The target is a volume per atom of 22.013 Å³ for Li2Ga2Se3S (Cm), with an accepted deviation of 0.030 Å³. The required biaxial strain in the (001) plane is found from a series of PBEsol calculations in GPAW. Runs are possible at the following settings only: -1, 0, +1 and +2 %.

The initial setting is +1 %, for which the calculation gives 22.431 Å³. So far the result is too high. It is known that stretching a crystal usually gives it more volume. The search is therefore moved to 0 %, and 22.213 Å³ is obtained. A linear estimate places the target at about -0.9 %. Since -1 % is the nearest setting available, the next run is made there, with a result of 21.997 Å³. The search therefore ends, the target of 22.013 Å³ having been reached within the tolerance after three runs.